I searched for the share of P replaced by As at which the formation energy of AlGa2P3 (Cc) comes to -0.366 eV/atom, with a tolerance of 0.006 eV/atom, running PBEsol+D3 in GPAW. For this I'm restricted to runs at 0, 16.7, 50, 83.3 and 100 %.

First I tried 0 %. That gives -0.444 eV/atom. A run at one limit of the range gave a value that is too low. The search can only move inward from there. Next comes 50 %, with a result of -0.384 eV/atom.

Right direction, not far enough. Going on to 83.3 % gives -0.353 eV/atom. So the search ends without a match. The neighbours 50 % and 83.3 % straddle -0.366 eV/atom, and neither is close enough. I would report 83.3 %, which gave -0.353 eV/atom, and note that a linear estimate places the target near 69 %.

For reference, this is the full list of runs, in the order they were done.

```
share replaced (%),formation energy (eV/atom)
0,-0.444
50,-0.384
83.3,-0.353
```